Here there are 15 crystals that contain selenium, and the goal is the one whose density comes to 3.752 g/cm³, within 0.100 g/cm³. Each candidate is calculated separately with r2SCAN, using VASP 6.6.1.

Each candidate's mean atomic mass is already available, as listed here:

| candidate | structure | mean atomic mass (u) |
|---|---|---|
| ZnCd3Te3Se | R3m | 108.05 |
| CuAgHgSnSe4 | Ama2 | 100.83 |
| TiSnSe4 | Imma | 80.41 |
| Pb2TeSe | P4mm | 155.24 |
| KFeSe2 | C2/c | 63.22 |
| CuWSe4 | P-1 | 93.88 |
| Ba2YInSe5 | Cmc2_1 | 97.03 |
| BiSeBr | Pnma | 122.62 |
| NaIn2CuTe2Se2 | C2 | 91.16 |
| Rb2CdSe2O6 | R-3m | 48.84 |
| Cu2Ag2TeSe | P4mm | 91.57 |
| W2MoSe9 | Cmmm | 97.86 |
| BeHg2SeS2 | P3m1 | 92.21 |
| MgCdSe2 | P3m1 | 73.66 |
| PtSe | P4_2/m | 137.03 |

What guides the choice is a trend in earlier results for crystals that contain selenium: where the mean atomic mass is higher, the density is mostly higher too.

The first candidate is W2MoSe9, with a density of 5.041 g/cm³. We're above the target, so we pick TiSnSe4, whose mean atomic mass of 80.41 u is lower. That gives 5.285 g/cm³. The rule of thumb let us down with TiSnSe4, whose result moved away from the target. The mean atomic mass is only part of the picture, and we continue. We're above the target, so we pick KFeSe2, whose mean atomic mass of 63.22 u is lower. That gives 3.749 g/cm³. This is the one we wanted, and the search ends after three runs.